Runs with LDA in CP2K are used to find the biaxial strain in the (0001) plane at which the density of ZnS (wurtzite) equals 4.27 g/cm³ within 0.01 g/cm³. Calculations are available only at the following settings: -0.75, 0, +0.75 and +1.5 %.

The first run, at 0 %, gives 4.32 g/cm³. So far the result is too high. It is known that stretching a crystal usually lowers its density. The search therefore continues with +1.5 % and obtains 4.24 g/cm³. A straight line through the last two runs reaches the target at about +0.94 %. The nearest available setting is +0.75 %, which gives 4.28 g/cm³. With this value inside the tolerance, no further runs are needed.